Here the task is to find the thickness of a film with (001) faces that brings the electron affinity of BaS (rock salt) to 2.187 eV, with a tolerance of 0.006 eV. The runs are done with PBE+D3(BJ) in GPAW. For this question I work with the settings 9.6, 12.9, 16.1 and 19.3 Å only, because those are the ones at which a run can be done.

At 12.9 Å I obtain 2.101 eV. The value is too low. With only one run I cannot yet tell in which direction to move, so I make a second run at 19.3 Å, which gives 2.187 eV. That is within the tolerance, so I stop here.